Target: a mean nearest-neighbour distance of 2.8010 Å for MgTe (wurtzite), within 0.0020 Å. To get there, the biaxial strain in the (10-10) plane is changed and each run is calculated in VASP 6.6.1 with PBE. The available settings are -3, -1.5, 0, +1.5 and +3 %, and no others can be run.

First run at 0 %: 2.8169 Å. Stretching a crystal usually moves its atoms apart. With the value too high, that points to -3 % as the next setting. Result: 2.7864 Å.

The last two runs, joined by a straight line, put the target near -1.6 %. Next is -1.5 %, the nearest available, with 2.8020 Å. Target reached, and the search ends after three runs.